# Searching crystals of space group P2/c that contain oxygen for a chosen band gap

Candidate by candidate, PBE calculations in Quantum ESPRESSO test 12 crystals of space group P2/c that contain oxygen for a band gap within 0.100 eV of 1.131 eV.

The following table collects the mean nearest-neighbour distance of each candidate, as known from earlier calculations.

| candidate | mean nearest-neighbour distance (Å) |
|---|---|
| YTaO4 | 1.9904 |
| Cd2SO4 | 1.7403 |
| YNbO4 | 1.9784 |
| LaTaO4 | 2.0104 |
| ZrTiO4 | 1.9630 |
| TaAlO4 | 1.9187 |
| Mg2SO4 | 1.6666 |
| VInO4 | 1.8471 |
| ZnWO4 | 1.8906 |
| ScTaO4 | 1.9687 |
| LuNbO4 | 1.9628 |
| HfTiO4 | 1.9619 |

Among crystals of space group P2/c that contain oxygen, a larger mean nearest-neighbour distance mostly goes with a larger band gap, according to earlier results. The search uses this to pick its next candidate.

YTaO4 goes first, with a band gap of 4.085 eV. To bring the value down, we try Mg2SO4, with a mean nearest-neighbour distance of 1.6666 Å, which is smaller. It returns 1.187 eV. This crystal fits the target, and the search finishes after two runs.